## Adjusting pressure to reach a set change in volume per atom for MoN (NiAs type)

Calculations with PBE in the unnamed code serve to determine the pressure at which MoN (NiAs type) reaches a change in volume per atom of -0.70 %, within 0.10 %. The accessible settings are limited to 2.5, 5, 7.5 and 10 GPa, and no intermediate values can be run.

Starting at 10 GPa, the result is -2.68 %. Because the opening run used the extreme setting and fell short of the target, the remaining options all lie on one side of it. Next in line is 7.5 GPa, with a result of -2.04 %. A straight line through the last two runs reaches the target at about 2.3 GPa. The nearest available setting is 2.5 GPa, which gives -0.71 %. The search is complete, since this value is within the tolerance.